A crystal with a longitudinal speed of sound of 6.5 km/s, within 0.1 km/s, is sought among 8 crystals with the cubic perovskite structure. One candidate at a time is calculated with WC in Quantum ESPRESSO 7.5.

Previous calculations give the mean nearest-neighbour distance of all candidates. They are shown in the following table.

```
candidate,mean nearest-neighbour distance (Å)
SrSnO3,2.201
SrHfO3,2.226
SrTiO3,2.110
SrZrO3,2.239
KMgF3,2.162
KZnF3,2.196
KCdF3,2.382
TiGeO3,2.081
```

The choice of candidates is guided by earlier results for crystals with the cubic perovskite structure. In these, the longitudinal speed of sound is mostly lower when the mean nearest-neighbour distance is larger. The search starts with SrSnO3, which gives 6.7 km/s. The value lies above the target. The next choice is SrHfO3, with a larger mean nearest-neighbour distance of 2.226 Å. It gives 6.4 km/s. The crystal therefore meets the target. No further candidates were examined.